### Finding a crystal with the required maximum zone-centre phonon frequency without LO shift among crystals that contain silicon

The maximum zone-centre phonon frequency without LO shift is to be 436.3 cm⁻¹, within 20.0 cm⁻¹, for one of 11 crystals that contain silicon. Candidates are calculated singly with PBEsol, using the unnamed plane-wave code. The candidates and their mean nearest-neighbour distances, as found in earlier calculations, are given in the table.

| candidate | structure | mean nearest-neighbour distance (Å) |
|---|---|---|
| ZrHfSiC | P4/mmm | 2.50 |
| AuSi4 | Ccce | 2.45 |
| Ti2V2Si4As3P | I4mm | 2.51 |
| ZrSiN2 | P4/mmm | 2.22 |
| Hf2SiSnO8 | I-4m2 | 1.84 |
| SiGe8Sn | Cm | 2.45 |
| ZrTiSi2Ge2 | F222 | 2.63 |
| NbSi3C4 | P3m1 | 1.91 |
| TiNiSi | P-62m | 2.38 |
| Si3GeO8 | Immm | 1.78 |
| Zn2SiGeP4 | I-4 | 2.29 |

For crystals that contain silicon, earlier results show the maximum zone-centre phonon frequency without LO shift is mostly lower where the mean nearest-neighbour distance is larger. That points the way.

Starting with ZrSiN2, the calculated maximum zone-centre phonon frequency without LO shift is 538.5 cm⁻¹. The result is too high, so a crystal with a larger mean nearest-neighbour distance comes next: TiNiSi, with a mean nearest-neighbour distance of 2.38 Å. It gives 439.4 cm⁻¹. This is the crystal we were looking for, so the search ends here.